Here the share of Cl replaced by Br is varied until the refractive index of NaCl (rock salt) comes to 1.60, allowing 0.01 either way. Each run is a PBE calculation in VASP. Runs can be set up at 0, 25, 50, 75 and 100 %, but not at any setting other than these.

The first run, at 100 %, gives 1.68. The first run used a setting at one end of the range, and its value came out too high. That leaves only the settings on one side, so the next run uses 50 %. It gives 1.63.

The linear estimate from the last two runs is about 20 %. The nearest setting I can use is 25 %, and it gives 1.60. That is within the tolerance, so 25 % is the answer, with a value of 1.60. The search took three runs.